## Finding the right biaxial strain in the (001) plane for a chosen maximum atomic spin moment in LaMnCo (Imma)

Calculations with PBE, run in VASP 6.6.1, are used here to find the biaxial strain in the (001) plane that brings the maximum atomic spin moment of LaMnCo (Imma) to 2.87 μB within 0.01 μB. Here the choice is restricted: a run can be set up at -3, -1.5, 0, +1.5 and +3 %, but nowhere else.

The search opens at +3 %, with a result of 2.95 μB. With the first run at a limit of the range and its value too high, the remaining candidates all lie on one side. Trying 0 % next gives 2.83 μB. A straight line through the last two runs reaches the target at about +1.0 %. The nearest available setting is +1.5 %, which gives 2.87 μB. That is within the tolerance, so the search ends after three runs.

Laid out in order, the runs described above look like this.

\begin{tabular}{lr}
\hline
strain (\%) & max. spin moment of an atom (μB) \\
\hline
3 & 2.95 \\
0 & 2.83 \\
1.5 & 2.87 \\
\hline
\end{tabular}